Screening crystals of three elements by mean nearest-neighbour distance

Which of 10 crystals of three elements had a mean nearest-neighbour distance of 1.961 Å, within 0.030 Å? We calculated one candidate after another with vdW-DF3-opt2 in Quantum ESPRESSO. Below is the mean atomic mass of each candidate, which was known before the search.

| candidate | structure | mean atomic mass (u) |
|---|---|---|
| Ta3MoSi2 | Fmm2 | 115.83 |
| ZrMoSi | Fmmm | 71.75 |
| In2TeSe | Cm | 109.05 |
| Li2HfF6 | P-31m | 34.04 |
| PtIrSi | half-Heusler | 138.46 |
| MgGeAs2 | I-42d | 61.69 |
| LiIO3 | P6_3 | 36.37 |
| Al4P3N | Pm-3m | 26.86 |
| CdSn3O4 | Amm2 | 66.57 |
| IrRu3O8 | Immm | 51.95 |

The choice was guided by earlier results for crystals of three elements: a higher mean atomic mass mostly went with a larger mean nearest-neighbour distance.

We started with LiIO3, which gave 1.903 Å.

This was too low, so the next candidate had a higher mean atomic mass: MgGeAs2, at 61.69 u. It gave 2.502 Å.

Too high: the next choice was IrRu3O8, whose mean atomic mass was lower at 51.95 u. The result was 1.948 Å.

This crystal was the one sought, which ended the search.